The pressure at which the density of MoB (I4_1/amd) attains 8.773 g/cm³, to within 0.008 g/cm³, is to be determined. For this purpose, calculations are carried out with r2SCAN using the unnamed plane-wave code. The settings open to calculation are restricted to 0, 2, 4 and 6 GPa.

The first run, at 0 GPa, gives 8.613 g/cm³. The value obtained so far is too low. Since pressure raises the density, the next run is made at 4 GPa, which gives 8.717 g/cm³. A straight line drawn through the last two points meets the target at about 6.2 GPa. The next run is carried out at the nearest available setting, 6 GPa, with the result 8.768 g/cm³. The tolerance is thereby met, and no further runs are needed.